## Finding a target Young's modulus among crystals that contain lanthanum

We now ask which of 11 crystals that contain lanthanum has a Young's modulus of 67.0 GPa, within 5.0 GPa. The Young's modulus is calculated with r2SCAN in the unnamed plane-wave code, one candidate at a time. The table below summarizes the formation energy of each candidate, taken from earlier calculations.

| candidate | structure | formation energy (eV/atom) |
|---|---|---|
| La4Pt4BiSb3 | P-43m | -1.26 |
| ThLaAg4 | P6/mmm | -0.21 |
| La2MnNiO6 | R-3 | -2.84 |
| LaMg7 | P4/mmm | -0.04 |
| LaMgBN | P4/nmm | -0.77 |
| KLaSn2O6 | Pmm2 | -2.37 |
| LaGa3Rh | I4mm | -0.77 |
| La4Mg3Zn | Im-3m | -0.16 |
| La2O3 | P-3m1 | -3.69 |
| La4BiSb3 | Pm-3m | -1.48 |
| La3ScGe3 | P-6m2 | -0.85 |

Among crystals that contain lanthanum, a higher formation energy has mostly gone together with a lower Young's modulus in earlier results. This helps us decide which candidate to try next.

We start the search with La2O3 and obtain 114.8 GPa.

Since the value is too high, the next candidate should have a higher formation energy. We take La2MnNiO6, with -2.84 eV/atom, which gives 199.9 GPa.

For La2MnNiO6, the value went the wrong way, contrary to the rule of thumb. The formation energy evidently does not decide everything, and the search goes on. Since the value is too high, the next candidate should have a higher formation energy. We take ThLaAg4, with -0.21 eV/atom, which gives 63.6 GPa.

With 63.6 GPa, ThLaAg4 meets the target of 67.0 GPa. In total, three runs were needed.